Target: a minimum direct gap of 0.91 eV, within 0.10 eV, among 8 crystals that contain hydrogen. Candidates are computed one by one using HSE03 in the unnamed plane-wave code. All crystal structures had been relaxed with PBEsol before these calculations.

Known values of the mean atomic mass for the candidates:

| candidate | structure | mean atomic mass (u) |
|---|---|---|
| NaCuH2S2 | C2 | 25 |
| Ba8Sb4H2O | I4/mmm | 107 |
| NaCuH2Se2 | C2 | 41 |
| NaCuH2O2 | C2 | 20 |
| Ba8As4H2O | I4/mmm | 94 |
| Ba8Bi4H2O | I4/mmm | 130 |
| LiHO | R3m | 8 |
| Ba8P4H2O | I4/mmm | 83 |

For crystals that contain hydrogen, earlier results mostly pair a higher mean atomic mass with a smaller minimum direct gap, and this guides the search.

1. For NaCuH2S2, the first candidate, the result is 3.85 eV.
2. Too high. Next is Ba8As4H2O, with the higher mean atomic mass of 94 u, giving 1.04 eV.
3. By a straight line through the last two results, the target lies at a mean atomic mass of about 97 u. The closest remaining crystal, Ba8Sb4H2O (107 u), gives 0.96 eV.

That is within tolerance. This crystal is the one looked for, and the search ends.